At which biaxial strain in the (100) plane does the volume per atom of HfTi4N5 (I4/m) reach 9.63 Å³, within 0.03 Å³? Answered by PBEsol calculations in GPAW. Settings other than -4.5, -3, -1.5 and 0 % cannot be run.

Beginning at 0 %: 9.83 Å³. Stretching a crystal usually gives it more volume. With the value too high, this points to −3 %, which gives 9.41 Å³.

By a linear estimate the target lies at about −1.4 %. Next run at −1.5 %, the nearest setting: 9.62 Å³. This is within tolerance, and the search ends after three runs.